Screening of crystals of space group Pmm2 for a target longitudinal speed of sound

Using UPET and PET-OMat-S, the longitudinal speed of sound of 9 crystals of space group Pmm2 is calculated one candidate at a time until a value of 6.056 km/s within 0.050 km/s is found.

The table below lists the known mean atomic mass of each candidate.

| candidate | mean atomic mass (u) |
|---|---|
| CoCu | 61.24 |
| Ni3Cu3Si2 | 52.86 |
| CoMoSiGe | 63.90 |
| Fe2Ni4PtIr | 91.72 |
| AlIn5P6 | 65.58 |
| MnFe2Ni5Pt4 | 103.37 |
| MnCoCu5Pd | 67.25 |
| VCrN2 | 32.74 |
| MnNi4Pt2Ru | 97.62 |

Earlier results for crystals of space group Pmm2 show that those with a higher mean atomic mass mostly have a lower longitudinal speed of sound. For crystals of space group Pmm2, this is used to guide the choice.

1. The longitudinal speed of sound of AlIn5P6, taken first, comes out as 4.986 km/s.
2. A lower mean atomic mass is sought because the last value is too low. The candidate CoCu (61.24 u) is taken and gives 5.357 km/s.
3. From a straight line through the two most recent points, a mean atomic mass of about 53.06 u is expected to meet the target. Among those left, Ni3Cu3Si2 (52.86 u) is nearest, and its result is 5.639 km/s.
4. The last two results, joined by a straight line, point to a mean atomic mass of about 40.47 u. The candidate VCrN2, with 32.74 u, lies closest and gives 10.395 km/s.

No crystal was found. The mean atomic mass sought was narrowed to the range from 32.74 u to 52.86 u by the results and the guiding rule, and no untried candidate falls within it. The closest value, 5.639 km/s, was recorded for Ni3Cu3Si2.